# Tuning the mean nearest-neighbour distance of AlS (P6_3/mmc) by pressure

To establish the pressure at which the mean nearest-neighbour distance of AlS (P6_3/mmc) equaled 2.3248 Å to within 0.0020 Å, a series of rVV10 calculations was run in VASP 6.6.1. Only the settings 0, 1.5, 3 and 6 GPa were available for the calculations.

At 0 GPa, the initial run resulted in 2.3358 Å.

The next step followed from the fact that pressure usually brings the atoms closer together. Given that the value so far was too high, 1.5 GPa was evaluated and produced 2.3237 Å. With this value within the tolerance, the search ended.